## Selecting among crystals that contain nitrogen by shear modulus

The aim is to identify one of 10 crystals that contain nitrogen with a shear modulus of 28.85 GPa, accurate to 3.00 GPa, and SevenNet-0+D3(BJ) calculations in SevenNet are carried out candidate by candidate. Previous calculations have established the volume per atom for each candidate, and the table that follows gathers these results.

| candidate | volume per atom (Å³) |
|---|---|
| AlGa4N5 (R3m) | 11.289 |
| ScAl6InN8 (R-3m) | 9.095 |
| Hf2Ti2BrN4Cl3 (Pm) | 18.358 |
| Y2InN3 (Immm) | 13.969 |
| ScAlGaN3 (Cc) | 11.906 |
| Ca2NCl (P-3m1) | 18.770 |
| Mg4Si3GeN8 (P1) | 10.867 |
| Be2SiSnN4 (Aem2) | 9.536 |
| Ga2InN3 (Immm) | 10.789 |
| Sc2InN3 (Immm) | 11.641 |

The choice of candidates was guided by earlier results for crystals that contain nitrogen, in which a larger volume per atom is mostly accompanied by a lower shear modulus.

1. Beginning with ScAlGaN3, one obtains a shear modulus of 68.41 GPa.
2. As the result exceeds the target, the search turns to a crystal with a larger volume per atom, namely Y2InN3 (13.969 Å³), and obtains 75.61 GPa.
3. Contrary to the guiding rule, the result for Y2InN3 lies further from the target, so factors other than the volume per atom also play a part. Because the last value is too high, Ca2NCl is chosen next for its larger volume per atom of 18.770 Å³, yielding 28.78 GPa.

This crystal is therefore the one that was sought, and the search ended there.